This search seeks the biaxial strain in the (11-20) plane at which the strain normal to the plane of GeSnTeSe (R3m) equals −0.5 % within 0.1 %, computed with PBE in GPAW 26.7.0. Calculations are available only at -1, -0.5, +0.5 and +1 %.

Starting at −0.5 % gives 0.2 %.
The current value is too high, and a crystal that is stretched in a plane usually gets thinner across it. The search therefore moves to +0.5 %, with −0.2 %.
A straight line through the last two runs reaches the target at about +1.25 %. The nearest available setting, +1 %, gives −0.5 %.
The result lies within tolerance, so the search stops after three runs.